**Target work function for MgMnGe (P4/nmm): search over thickness of a film with (100) faces**

The aim is to find the thickness of a film with (100) faces at which the work function of MgMnGe (P4/nmm) reaches 4.08 eV, within 0.01 eV. This is determined by calculations with PBE in VASP 6.6.1. Calculations are available only at the following settings: 3.9, 5.8, 7.8 and 9.7 Å.

A first calculation at 7.8 Å gives 4.19 eV. The result exceeds the target. To establish the direction, a second run is made at 3.9 Å. It gives 4.01 eV.

The target lies between the results at 3.9 Å and 7.8 Å, so the next run is at 5.8 Å, between the two. It gives 4.08 eV. The deviation from the target is within the tolerance. The search therefore ends.